At what biaxial strain in the (11-20) plane does the strain normal to the plane of Al2GaSb2As (P3m1) come to -1.202 %? A result within 0.100 % is accepted, and each run is made with PET-MAD-S 1.6 in UPET. Only a limited set of settings is available for the calculations, namely -2, -1, +1 and +2 %.

A first run is made at -2 %, and a value of 1.324 % is obtained.

It is known that a crystal that is stretched in a plane usually gets thinner across it. With the current value too high, the setting is therefore moved to -1 %, and 0.677 % is obtained.

A straight-line estimate from the last two runs gives approximately +1.9 %. The nearest possible setting, +2 %, is taken, and a value of -1.132 % results.

This value is accepted, as it lies within the tolerance of the target.